So here's the problem: of 15 crystals that contain gallium, which one has a bulk modulus of 92 GPa, to within 7 GPa? We'll compute the bulk modulus one candidate at a time, with MACE-MPA-0+D3(BJ) in MACE.

So before starting, here is the formation energy of each candidate, as found in earlier calculations.

\begin{tabular}{lrr}
\hline
candidate & structure & formation energy (eV/atom) \\
\hline
Al4GaAs5 & I-4 & -0.4046 \\
Al7Ga2InP10 & Pm & -0.4978 \\
Ga8Se5S3 & P3m1 & -0.6407 \\
Al2Ga2Sb3P & Pm & -0.1556 \\
Sc3GaN4 & Cmmm & -1.6134 \\
Ga2In2Sb3As & R3m & -0.0975 \\
ZnGa6SiN8 & Pm & -0.6706 \\
Ga6As5N & P3m1 & -0.2131 \\
GaB3N4 & P-43m & -0.8657 \\
Ga2In2TeSe3 & P3m1 & -0.4567 \\
ScGaIn2O6 & R3 & -2.3251 \\
LaAl2GaO6 & R3 & -2.9660 \\
Ca2Al7GaO14 & P1 & -3.1356 \\
GaIn3As2P2 & P-4m2 & -0.2112 \\
MgAl2Ga2CdO8 & Imm2 & -2.5000 \\
\hline
\end{tabular}

We can lean on what is known for crystals that contain gallium. There, those with a higher formation energy have mostly shown a lower bulk modulus, and this guides the choice.

1. We start with Ga6As5N, and its bulk modulus comes out at 76 GPa.
2. We're under the target, so the next candidate should have a lower formation energy. Ga2In2TeSe3 has -0.4567 eV/atom, and it comes out at 28 GPa.
3. The rule of thumb doesn't hold for Ga2In2TeSe3: the result got further from the target, so other things matter besides the formation energy. We're under the target, so the next candidate should have a lower formation energy. Sc3GaN4 has -1.6134 eV/atom, and it comes out at 219 GPa.
4. Using a straight line through the two latest results, we'd want a formation energy of about -0.8443 eV/atom. Among those left, GaB3N4 is nearest at -0.8657 eV/atom, and its result is 309 GPa.
5. Against what the rule of thumb suggests, GaB3N4 takes us further from the target, which shows the formation energy isn't the whole story. We're over the target, so the next candidate should have a higher formation energy. Al7Ga2InP10 has -0.4978 eV/atom, and it comes out at 94 GPa.

That is within the tolerance, so this crystal is the one we were looking for, found after five runs.